# Search among crystals that contain indium for a given minimum direct gap

The question is which of 10 crystals that contain indium has a minimum direct gap of 0.38 eV, within 0.05 eV. The minimum direct gap is calculated for one candidate at a time with revTPSS in VASP 6.6.1. Structural relaxation was done separately with r2SCAN, and the relaxed structures were used as input.

Values of mean atomic mass are known in advance for all candidates and are shown below.

\begin{tabular}{lrr}
\hline
candidate & structure & mean atomic mass (u) \\
\hline
AlIn7AsP7 & Pm & 70.15 \\
ScAlIn2N4 & C2/m & 44.70 \\
YScIn2N4 & C2/m & 52.44 \\
In2O3 & Ia-3 & 55.53 \\
Cs2InAgBr6 & Fm-3m & 96.79 \\
Sc2GaIn2N5 & R-3m & 45.93 \\
Al3Ga2InAs6 & Pm & 65.40 \\
YScIn2N4 & Cm & 52.44 \\
AlIn3Cu4O8 & P2/m & 47.10 \\
InTlSe2 & I4/mcm & 119.29 \\
\hline
\end{tabular}

Among crystals that contain indium, minimum direct gap mostly falls as mean atomic mass rises according to earlier results. This trend was used to pick the next candidate.

1. Al3Ga2InAs6 was calculated first and gives 1.07 eV.
2. To bring the result down, Cs2InAgBr6 was tried, having a higher mean atomic mass of 96.79 u. It gives 0.40 eV.

With the target of 0.38 eV matched within tolerance, the search ends at this crystal after two runs.